Picking one of the crystals of two elements by its band gap

Among 12 crystals of two elements, find one with a band gap of 5.7 eV (tolerance 0.3 eV). Calculations: HSE06 in VASP, one candidate per run.

The table gives the mean atomic mass, known beforehand for all candidates.

| candidate | mean atomic mass (u) |
|---|---|
| SiO2 (P6_322) | 20.0 |
| SnSe (rock salt) | 98.8 |
| SiO2 (I-42d) | 20.0 |
| ZnS (zinc blende) | 48.7 |
| WS2 (P6_3/mmc) | 82.7 |
| RbCl (rock salt) | 60.5 |
| Mg2Sn (antifluorite) | 55.8 |
| SnTe (zinc blende) | 123.2 |
| AlN (wurtzite) | 20.5 |
| CaSe (zinc blende) | 59.5 |
| AlAs (wurtzite) | 51.0 |
| TaN (rock salt) | 97.5 |

The choice uses a trend from earlier results for crystals of two elements: where the mean atomic mass is higher, the band gap is mostly smaller.

I started with AlAs. Its band gap comes out as 2.4 eV.

As the value fell short of the target, SiO2 (P6_322), whose mean atomic mass is lower at 20.0 u, was calculated next and gave 7.3 eV.

Linear estimate: the target sits at a mean atomic mass near 30.1 u. Of the remaining candidates, AlN (20.5 u) is closest, giving 5.6 eV.

This crystal fits, so the search stops.